# Finding the biaxial strain in the (110) plane that gives InP (zinc blende) a wanted minimum optical phonon frequency

Here we search for the biaxial strain in the (110) plane that gives InP (zinc blende) a minimum optical phonon frequency of 299.1 cm⁻¹, within 1.0 cm⁻¹, using PBEsol in VASP 6.6.1. Keep in mind that runs can be done at -2, -1, +1 and +2 % and nowhere in between.

We start at +1 % and get 287.9 cm⁻¹.

The value is too low. With only one run we cannot yet tell which direction raises it, so a second run follows at +2 %: 279.9 cm⁻¹.

A linear estimate from the last two runs points to about -0.4 %, so we run at -1 %, the closest setting, and get 299.2 cm⁻¹.

This is within the tolerance, so the search stops here.